At which biaxial strain in the (0001) plane does the in-plane stress of CaSnBi2O6 (R-3) reach 3.0 GPa, within 0.3 GPa? AM05 calculations in VASP 6.6.1 answer this. Calculations are available only at -1.5, -0.75, +0.75 and +1.5 %.

The search starts at +0.75 %, which gives 1.5 GPa. So far the result is too low. Because more stretching needs more tensile stress, the search moves to +1.5 %. The result there is 2.9 GPa. That result meets the target of 3.0 GPa within the tolerance. The search stops after two runs.